The target for NiSi2 (fluorite) is a minimum optical phonon frequency of 341.37 cm⁻¹, within 3.00 cm⁻¹. The setting to find is the pressure, and PBE calculations in VASP 6.6.1 are used for it. Keep in mind that runs are restricted to 0, 4, 8, 12 and 16 GPa.

Run one is at 0 GPa and yields 297.23 cm⁻¹.

Too low on the first run, at the edge of the range. Only one direction is left to search. With 4 GPa, the result is 312.94 cm⁻¹.

The last two runs, joined by a straight line, point to about 11.2 GPa. So the next run is at 12 GPa, the nearest setting available, and it gives 340.80 cm⁻¹.

This meets the target, and we stop.